## Finding the share of S replaced by Se that gives BaS2 (C2/c) a target lattice parameter a

The task is to find the share of S replaced by Se that gives BaS2 (C2/c) a lattice parameter a of 9.22 Å, to within 0.02 Å. The runs use PBEsol in VASP. Calculations are available only at the following settings: 0, 25, 50, 75 and 100 %.

A first calculation at 100 % yields 9.56 Å.

Starting at an extreme setting gave a value above the target. The remaining candidates therefore all lie on one side, and 75 % is tried next. The result is 9.47 Å.

The last two runs, joined by a straight line, point to about 6 %. The run at 0 %, the nearest setting, gives 9.10 Å.

The linear estimate from the last two runs is about 24 %. We take 25 %, the nearest setting available, and obtain 9.23 Å.

Here the result meets the tolerance, and the search ends.